### Screening of crystals of two elements for a target density

Among 11 crystals of two elements, a crystal with a density of 5.70 g/cm³, within 0.20 g/cm³, is sought. Candidates are calculated one after the other with r2SCAN+D3(BJ)-ATM in the unnamed code.

The mean atomic mass of each candidate is already known and is listed below.

| candidate | mean atomic mass (u) |
|---|---|
| Cu2O (Pn-3m) | 47.7 |
| LaCl3 (P6_3/m) | 61.3 |
| InN (wurtzite) | 64.4 |
| V2O5 (P-1) | 26.0 |
| CO2 (P6_222) | 14.7 |
| MgS (rock salt) | 28.2 |
| Sc2O (I4_1/amd) | 35.3 |
| TaS2 (P6_3/mmc) | 81.7 |
| BN (wurtzite) | 12.4 |
| WO2 (P6_3/mmc) | 71.9 |
| InP (wurtzite) | 72.9 |

The selection is guided by a trend seen in earlier results for crystals of two elements: where the mean atomic mass is higher, the density is mostly higher as well.

A first calculation was made for CO2, giving 3.05 g/cm³.

Since the result was too low, Cu2O was chosen next for its higher mean atomic mass of 47.7 u. A value of 6.27 g/cm³ was obtained.

From a straight line through the last two points, the target is expected at a mean atomic mass of about 41.9 u. The run was made for Sc2O, whose mean atomic mass of 35.3 u is closest, giving 3.82 g/cm³.

At this stage the search is considered complete, with no crystal found. The results so far, read together with the search rule, point to a mean atomic mass between 35.3 u and 47.7 u. No untried candidate is located in that range. Of all the results, the one for Cu2O came closest, at 6.27 g/cm³. The total effort amounted to three runs.